## Search among films with (110) faces by electron affinity

An electron affinity of 4.9 eV, within 0.1 eV, is the target for a search among 11 films with (110) faces. Each candidate is calculated in turn with HSE06+D3(BJ) in VASP. The crystal structures had been relaxed beforehand with PBEsol.

For each candidate, the band gap has been obtained in earlier calculations. The values are as follows.

| candidate | crystal structure | film | band gap (eV) |
|---|---|---|---|
| InSb(110) | zinc blende | 6.9 Å | 0.66 |
| BAs(110) | – | 14 Å, As at the surface | 1.03 |
| SrTe(110) | rock salt | 9.4 Å | 2.47 |
| LiAsSe2(110) | C2/m | 16.3 Å | 0.47 |
| SiC(110) | zinc blende | 12.3 Å, H-capped | 2.74 |
| AlSb(110) | zinc blende | 6.5 Å | 0.29 |
| InAs(110) | zinc blende | 8.6 Å | 1.53 |
| Zn5S3O2(110) | – | 10 Å, O at the surface | 2.50 |
| CuI(110) | zinc blende | 10.6 Å | 2.94 |
| ZnS(110) | zinc blende | 7.6 Å | 3.72 |
| SnC(110) | zinc blende | 7.1 Å, H-capped | 2.96 |

The choice is guided by earlier results for films with (110) faces, in which a larger band gap mostly came with a smaller electron affinity.

Calculation of the first candidate, SrTe(110), yields 2.2 eV. With the result too low, AlSb(110) is calculated next, as its band gap of 0.29 eV is smaller. The value obtained is 5.0 eV. The crystal sought is thereby found, and no further candidates are examined.